## Searching films that contain sulfur for a wanted electron affinity

The task: among 9 films that contain sulfur, find one whose electron affinity is 4.3 eV, within 0.1 eV. We run PBE in VASP for one crystal at a time. The geometry of each crystal was relaxed earlier, using r2SCAN.

We already know the band gap of each candidate from earlier calculations:

<table>
<tr><th>candidate</th><th>crystal structure</th><th>film</th><th>band gap (eV)</th></tr>
<tr><td>ZrSO(101)</td><td>P4/nmm</td><td>9.3 Å</td><td>1.4</td></tr>
<tr><td>Tl3AsSe2S(010)</td><td>Cm</td><td>14.4 Å</td><td>1.1</td></tr>
<tr><td>MgCdSeS(11-20)</td><td>P3m1</td><td>6.3 Å</td><td>2.4</td></tr>
<tr><td>CdZnS2(11-20)</td><td>R3m</td><td>7.9 Å</td><td>2.0</td></tr>
<tr><td>Zr2HfS6(11-20)</td><td>P-3m1</td><td>9.4 Å</td><td>0.3</td></tr>
<tr><td>PbSbS2Br(100)</td><td>C2/m</td><td>13.7 Å</td><td>1.0</td></tr>
<tr><td>BaNa2S2(11-20)</td><td>P-3m1</td><td>13.6 Å</td><td>2.5</td></tr>
<tr><td>AlCuS2(110)</td><td>I-42d</td><td>3.7 Å</td><td>2.7</td></tr>
<tr><td>GaCuS2(110)</td><td>I-42d</td><td>11.3 Å</td><td>1.4</td></tr>
</table>

Among films that contain sulfur, a larger band gap mostly goes with a smaller electron affinity, according to earlier results. That helps us pick the next candidate. Our first calculation is for BaNa2S2(11-20). It gives 1.9 eV. That is too low. So next we pick a crystal with a smaller band gap: Zr2HfS6(11-20), at 0.3 eV. It gives 4.9 eV. That is too high. So next we pick a crystal with a larger band gap: PbSbS2Br(100), at 1.0 eV. It gives 4.3 eV. So the search ends here, after three runs. This is the crystal we wanted.